Calculations with optPBE-vdW in VASP are used to answer one question: at which biaxial strain in the (110) plane does Mn2Al (I4/mmm) reach a volume per atom of 11.473 Å³, within 0.020 Å³? Not every setting can be computed. The runs are limited to -1, -0.5, 0, +0.5 and +1 %.

The first run, at 0 %, gives 11.621 Å³.

Here the result is too high. Since stretching a crystal usually gives it more volume, we can tell where to look rather than guess. The next run uses -1 %, and it yields 11.463 Å³.

This is within the tolerance of the target, so the search ends after two runs.